This section seeks the strain along [001] under uniaxial stress that brings the transverse strain of ZrTiO4 (Cmmm) to 0.243 %, within 0.040 %. The calculations are done with rigid-ion Morse in LAMMPS. Only the settings -1.5, -0.75, +0.75 and +1.5 % were available for the runs.

The first run, at -1.5 %, gives 0.438 %. It is known that a crystal that is stretched in one direction usually shrinks across it. With the present value too high, the next run therefore uses +0.75 %, which yields -0.217 %.

Drawing a straight line through the last two results puts the target at about -0.83 %, so the next run is at -0.75 %, the nearest setting available. It gives 0.218 %. Here the tolerance is met, and the search stops after three runs in total.